At which strain along [0001] under uniaxial stress does the volume per atom of AlAgO2 (P6_3/mmc) come to 10.720 Å³, give or take 0.010 Å³? We answer this with PBEsol+D3(BJ) runs in the unnamed plane-wave code. The available settings are limited to 0, +1, +2 and +3 %, and the answer must be sought among these.

First run at +1 %: 10.790 Å³. The value so far is too high. Since stretching a crystal usually gives it more volume, the next run uses 0 %, which gives 10.721 Å³. Close enough to 10.720 Å³, so we're done.